## Which of the crystals that contain zirconium has the wanted band gap?

The aim is to find, among 14 crystals that contain zirconium, a crystal whose band gap is 3.9 eV within 0.2 eV. We calculate one candidate after another, using PBEsol in Quantum ESPRESSO 7.5. The geometries were not relaxed in this step, but earlier with PBE.

For every candidate we already know the mean atomic mass, given in the following table.

| candidate | structure | mean atomic mass (u) |
|---|---|---|
| ZrHfTi2Se8 | Amm2 | 83 |
| ZrO2 | I4_1/amd | 41 |
| Zr2SnPbO6 | Pmm2 | 60 |
| Zr2FeCo3 | R-3m | 69 |
| Zr3Sn3N8 | R3 | 53 |
| ZrHfAlAsTe2 | Pmm2 | 104 |
| ZrTa2C3 | Immm | 82 |
| ZrHfTi2S8 | Amm2 | 52 |
| Zr5Si3 | P6_3/mcm | 68 |
| ZrSi | Pnma | 60 |
| ZrHf2TiO8 | P-42m | 52 |
| ZrHfO4 | I4_1/a | 56 |
| NaLaZr2O6 | Fm-3m | 44 |
| Zr3HfO8 | Amm2 | 48 |

To choose the next candidate, we rely on a trend seen in earlier results for crystals that contain zirconium: a higher mean atomic mass mostly comes with a smaller band gap.

Zr2SnPbO6 goes first, with a band gap of 1.6 eV. To bring the result up, we choose ZrO2, whose mean atomic mass is lower at 41 u. The calculation gives 3.8 eV. This is the crystal we were looking for, and the search ends here.